### Target phonon-limited resistivity at 300 K search across crystals that contain silicon

Which of 14 crystals that contain silicon reaches a phonon-limited resistivity at 300 K of 47.8 μΩ cm, within 2.0 μΩ cm? We compute candidates one by one using PBEsol in the unnamed plane-wave code. The Fermi velocities of the candidates come from earlier calculations and are listed below.

```
candidate          mean Fermi velocity (×10⁵ m/s)
Pt2SiGe (P4mm)                              8.011
Ru2SiGe (Heusler)                           8.947
La2AlSi (Amm2)                              2.602
YSi2 (R-3m)                                 5.573
NiSi2 (fluorite)                            6.640
HfTiSi2 (P4/mmm)                            3.267
ZrNbSi2 (R-3m)                              3.838
VSiGe (I4mm)                                4.915
Nb2Si (CdI2 type)                           5.721
La2SiGe (Amm2)                              3.074
NiRuSi2 (P4mm)                              2.558
Nb2SiC (P-6m2)                              3.145
TaSiC2 (P3m1)                               3.354
W2SiC (P-6m2)                               4.887
```

Within crystals that contain silicon, earlier results show that a higher Fermi velocity mostly means a lower phonon-limited resistivity at 300 K. The search relies on this rule for these crystals only.

Starting candidate NiRuSi2. Result: 55.3 μΩ cm. Too high. We pick Nb2SiC with a higher Fermi velocity of 3.145 ×10⁵ m/s and obtain 47.5 μΩ cm. This is the crystal we want, and the search ends.